The search covers 14 crystals that contain bromine and looks for a maximum zone-centre phonon frequency without LO shift of 607.6 cm⁻¹, allowing 20.0 cm⁻¹. Candidates are calculated singly with MACE-MPA-0, using MACE 0.3.16.

As a starting point, the workflow draws on earlier calculations of the bulk modulus, listed here for every candidate.

| candidate | bulk modulus (GPa) |
|---|---|
| LiAgBrCl (P4/mmm) | 31.6 |
| InSb2BrO4 (P4/mmm) | 69.7 |
| LaSc2S4Br (P4/mmm) | 53.4 |
| Bi4PBrO4 (C2/m) | 40.3 |
| Rb3I2Br (P-3m1) | 10.4 |
| V5P4Br4 (Cm) | 27.4 |
| Li6BrClO2 (P4/mmm) | 57.3 |
| Mg2PBr (R-3m) | 48.8 |
| CsBaBr3 (Pnma) | 12.2 |
| RbMgHBr2 (Pmmm) | 24.9 |
| Na3LiBr4 (P-43m) | 14.8 |
| Ta4PBr (P4mm) | 58.9 |
| SbBrO2 (P4/mmm) | 75.9 |
| Ba2NaBrO6 (Fm-3m) | 70.5 |

Since, among crystals that contain bromine, the maximum zone-centre phonon frequency without LO shift has mostly been higher where the bulk modulus is higher, the workflow takes this into account when choosing the next candidate.

The first calculation, for Rb3I2Br, yields 100.3 cm⁻¹. Since the result lies below the target, a crystal with a higher bulk modulus is taken next: Li6BrClO2, at 57.3 GPa, which gives 533.0 cm⁻¹. From the last two points, a linear estimate suggests a bulk modulus of roughly 65.4 GPa. The candidate nearest to this is InSb2BrO4, with 69.7 GPa, and its result is 540.4 cm⁻¹. With the last result too low, SbBrO2 is chosen next for its higher bulk modulus of 75.9 GPa. Its calculation gives 739.1 cm⁻¹. The linear estimate from the last two results is a bulk modulus of about 71.8 GPa. Among those left, Ba2NaBrO6 lies closest (70.5 GPa) and gives 594.9 cm⁻¹. This crystal is therefore the one the search was looking for, and the search ends after five runs.